Calculations with HSE06 in VASP, one candidate at a time, are to find which of 12 films with (11-20) faces has an ionisation energy of 3.9 eV within 0.1 eV. Before these calculations, the structures were relaxed with r2SCAN. Earlier calculations supply the band gap of the candidates, which the table below collects.

| candidate | crystal structure | film | band gap (eV) |
|---|---|---|---|
| Al3GaBiAs3(11-20) | R3m | 8.3 Å | 1.4 |
| ZnHgTeSe(11-20) | P3m1 | 6.4 Å | 2.2 |
| Cd2TeS(11-20) | R3m | 4.4 Å | 2.9 |
| BeCdHgSe3(11-20) | P3m1 | 8.1 Å | 2.2 |
| SrAlSnH(11-20) | P3m1 | 4.5 Å | 0.8 |
| Li5NCl2(11-20) | R-3m | 9.0 Å | 2.5 |
| MnZnS2(11-20) | P3m1 | 5.8 Å | 2.8 |
| MgZn2Se3(11-20) | P3m1 | 8.1 Å | 3.2 |
| Zr2HfS6(11-20) | P-3m1 | 4.7 Å | 1.2 |
| BaSrO2(11-20) | P-6m2 | 5.5 Å | 1.7 |
| Al3GaO6(11-20) | R-3 | 7.3 Å | 5.0 |
| CdHgTeS(11-20) | P3m1 | 4.4 Å | 2.7 |

Since earlier results for films with (11-20) faces mostly pair a larger band gap with a higher ionisation energy, the search is steered accordingly. The calculation for CdHgTeS(11-20), taken first, yields 6.1 eV. Since the result lies above the target, the next candidate should have a smaller band gap. The choice is Zr2HfS6(11-20) (1.2 eV), giving 5.7 eV. Too high. Moving to a smaller band gap, the next candidate is SrAlSnH(11-20) (0.8 eV), which gives 3.9 eV. The result meets the target of 3.9 eV within the tolerance, so this is the crystal sought.